This page records a search among 15 crystals of space group Pm for a minimum direct gap of 2.5 eV, within 0.1 eV. Each candidate is calculated in turn with r2SCAN in the unnamed code. The volume per atom of each candidate, known from earlier calculations, is listed in the table below.

```
candidate    volume per atom (Å³)
ZrSi4GeN8                    11.8
Ga7BP8                       19.0
Al4SbAsP2                    23.2
Ta2NbVO10                    13.4
TiSi2Ge3N8                   11.9
Mg2ZnCdSe4                   26.0
AlIn3N4                      14.2
Ge5SnN8                      13.0
Al2In2BiAs3                  27.7
AlGaIn2N4                    13.1
Zr2SbAs3S12                  29.2
Y3AlN4                       15.7
YMgGaSnN4                    14.2
TaNbBi2O10                   15.0
Si3GeSn2N8                   12.6
```

Previous calculations on crystals of space group Pm mostly show a smaller minimum direct gap for those with a larger volume per atom. The search was guided accordingly.

The first candidate is Y3AlN4, for which 2.2 eV is obtained. With the result below the target, Ta2NbVO10 is calculated next, as its volume per atom of 13.4 Å³ is smaller. This yields 1.9 eV. The rule of thumb is not followed by Ta2NbVO10, whose result lies further from the target. Other factors than the volume per atom must play a part, and the search is continued. Since the value is too low, a smaller volume per atom is looked for. ZrSi4GeN8 (11.8 Å³) is chosen and gives 3.1 eV. Following a straight line through the last two results, a volume per atom of about 12.6 Å³ should fit. Si3GeSn2N8, with 12.6 Å³, is the nearest remaining and gives 2.5 eV. The search is complete at this point. The crystal sought is this one, found after four runs.